# Searching over the biaxial strain in the (110) plane to reach a target minimum direct gap for LiCl (rock salt)

Our goal was a minimum direct gap of 7.24 eV, within 0.02 eV, for LiCl (rock salt). The question was which biaxial strain in the (110) plane gave this, and we found out by calculation with rSCAN in GPAW. We restricted ourselves to 0, +0.8, +1.6 and +2.4 %, because no calculations could be carried out at any other setting.

We started at +2.4 % and got 6.91 eV.

We had started at one end of the range, and the result there was already too low. Because no setting lay further out on that side, the search could only continue in the other direction. The next run used +0.8 % and returned 7.12 eV.

From the last two points, a straight line gave about -0.11 % for the target. The nearest available setting was 0 %. It gave 7.23 eV.

That result fell within the tolerance of the target, and we ended the search after three runs.

Here are all of the runs from this walkthrough, listed in the order they were made.

| strain (%) | minimum direct gap (eV) |
|---|---|
| 2.4 | 6.91 |
| 0.8 | 7.12 |
| 0 | 7.23 |